**On the strain along [100] under uniaxial stress required for a chosen minimum direct gap in Sn2SeS3 (Imm2)**

For Sn2SeS3 (Imm2), we seek the strain along [100] under uniaxial stress that yields a minimum direct gap of 1.60 eV to within 0.03 eV, by means of GLLB-SC calculations in GPAW 26.7.0. The crystal structures had previously been relaxed with r2SCAN. The search is restricted to the discrete settings -2.4, -1.2, 0, +1.2 and +2.4 %.

A first run is performed at +1.2 % and gives 1.76 eV. The value so far is above the target. To establish the direction of change, a second run is made at −1.2 %, returning 1.44 eV. From a linear estimate through the last two points, the target should lie at roughly 0.0 %. At 0 %, the closest available setting, we obtain 1.61 eV. The result agrees with 1.60 eV to within the tolerance, so the search ends here, after three runs in total.